The task is to find, among 12 crystals of the WC type, a crystal with a lattice parameter c of 4.13 Å, within 0.06 Å. We calculate the lattice parameter c for one candidate after another, with r2SCAN+rVV10 in VASP.

Each candidate comes with a known mean atomic mass, listed here.

| candidate | mean atomic mass (u) |
|---|---|
| TaN | 97 |
| CoPd | 83 |
| TiO | 32 |
| AlCo | 43 |
| InAg | 111 |
| WN | 99 |
| NbN | 53 |
| ZrSe | 85 |
| MoC | 54 |
| VN | 32 |
| TaCo | 120 |
| NiMo | 77 |

To choose among the candidates, we use a trend seen in earlier results for crystals of the WC type: those with a higher mean atomic mass mostly show a larger lattice parameter c.

Our starting candidate is TaN. Its lattice parameter c turns out to be 2.89 Å.

The result is below the target. We therefore choose a candidate with a higher mean atomic mass, namely TaCo at 120 u, and obtain 4.14 Å.

That matches the target of 4.13 Å, so this is the crystal we wanted, and the search is complete after two runs.